Task: among 13 crystals of space group P4/mmm, find one with a minimum direct gap of 4.2 eV to within 0.2 eV. Candidates are calculated one after another with r2SCAN in GPAW.

Below is the formation energy per candidate, as found in earlier calculations.

| candidate | formation energy (eV/atom) |
|---|---|
| Cs2IBr | −2.002 |
| Sc5InN6 | −1.796 |
| SrMgTe2 | −1.376 |
| Sr2NbAlO6 | −3.248 |
| HfGeSO2 | −1.796 |
| CsPbIBr2 | −1.500 |
| Tl2IBr | −0.943 |
| CaF2 | −3.980 |
| Ba3ZrTi2O9 | −3.430 |
| K2ICl | −1.984 |
| HfPbSO2 | −2.183 |
| CsPbBrCl2 | −1.707 |
| In2ICl | −0.712 |

The choice is guided by earlier results for crystals of space group P4/mmm, where a higher formation energy mostly came with a smaller minimum direct gap.

First candidate: In2ICl, with a minimum direct gap of 1.0 eV. Too low, so we chose HfPbSO2, with a lower formation energy of −2.183 eV/atom. It gives 1.8 eV. That falls short. Trying a lower formation energy with Ba3ZrTi2O9 (−3.430 eV/atom) gives 2.4 eV. Below target. Next is CaF2, with a lower formation energy (−3.980 eV/atom). Result: 6.4 eV. After four runs, the search ends without a suitable crystal. By the guiding rule and what we've computed, its formation energy should lie between −3.980 eV/atom and −3.430 eV/atom. No untried candidate does. The best we got was 2.4 eV, for Ba3ZrTi2O9.